This entry searches 15 crystals that contain carbon for one with a minimum direct gap of 3.39 eV, allowing 0.30 eV. I calculate candidates in turn with mBJ, using VASP. All structures had first been relaxed using PBE.

Each candidate's mean atomic mass is already available and appears in the table below.

```
candidate          mean atomic mass (u)
HfSi3C4 (P3m1)                    38.85
TiC (zinc blende)                 29.94
Si2SnCO8 (C2)                     26.24
SiCO4 (F-43m)                     17.35
BaTeCNCl (P2_1/m)                 65.28
SiSn2CO8 (C2)                     33.79
TiSi4C5 (R3m)                     22.03
ZrSi4C5 (R3m)                     26.36
TiSiC2 (P6_3mc)                   24.99
CO2 (C2/c)                        14.67
Li3SnC2 (Imm2)                    27.26
Na2CO3 (C2/m)                     17.66
Mg2SiCO6 (R32)                    18.47
Sn2CO6 (C222)                     38.38
SiC7 (P-43m)                      14.02
```

Among crystals that contain carbon, the mean atomic mass and the minimum direct gap have mostly moved in opposite directions in earlier results: where the mean atomic mass is higher, the minimum direct gap is usually smaller. The search uses this as a guide. Na2CO3 is calculated first and gives 7.55 eV. Too high, so I pick Sn2CO6, whose mean atomic mass is higher at 38.38 u. Its result is 3.46 eV. With this, the crystal that meets the target of 3.39 eV is found, and the search ends.